Choosing the strain along a shortest lattice vector under uniaxial stress for a desired ionisation energy in As2Se3 (single layer)

The aim of this search is to find the strain along a shortest lattice vector under uniaxial stress at which the ionisation energy of As2Se3 (single layer) reaches 5.34 eV, within 0.01 eV. The question is answered with LDA calculations in GPAW 26.7.0. Only the settings -2.4, -1.2, 0, +1.2 and +2.4 % are available for the runs.

As a starting point, a run at 0 % yields 5.28 eV. This falls short of the target. To learn which way the setting has to go, a second run is made at −1.2 %, giving 5.20 eV. By a linear estimate from the two most recent runs, the target lies at about +0.9 %. The calculation at the nearest available setting, +1.2 %, gives 5.34 eV. This is close enough to the target to end the search, which took three runs in total.